# La2TiFeS6 (Fm-3m): lattice parameter a controlled by pressure

A series of PBEsol calculations with VASP was used to identify the pressure at which the lattice parameter a of La2TiFeS6 (Fm-3m) comes to 8.93 Å, within 0.01 Å. Calculations are available only at the following settings: 0, 1.5, 3, 4.5 and 6 GPa.

The first setting, 4.5 GPa, gives a value of 8.97 Å.

Because pressure usually shortens the lattice parameters, a value that is too high indicates on which side the target lies. The next run was therefore made at 6 GPa and yielded 8.93 Å. This agrees with the target of 8.93 Å within the tolerance, and the search ends after two runs.